## The band gap of PbS (rock salt) as a function of shear strain between [110] and [001]

At which shear strain between [110] and [001] does the band gap of PbS (rock salt) reach 0.700 eV, within 0.020 eV? Calculations with mBEEF in VASP are used to answer this. The structures used here are those obtained from a preceding relaxation with r2SCAN+rVV10. Calculations are available at 0, +1.5, +3 and +4.5 % and at no other settings.

At 0 %, the starting point, the result is 0.814 eV. Too high a value from the first run, made at the end of the available range, leaves only one direction open. The next run therefore uses +3 % and gives 0.606 eV. The linear estimate from the last two runs is about +1.6 %, and the nearest available setting, +1.5 %, yields 0.710 eV. This lies within the tolerance of the target, and the search ends after three runs.

All runs described above are collected in the following table, in the order in which they were carried out.

```
strain (%)  band gap (eV)
0                   0.814
3                   0.606
1.5                 0.710
```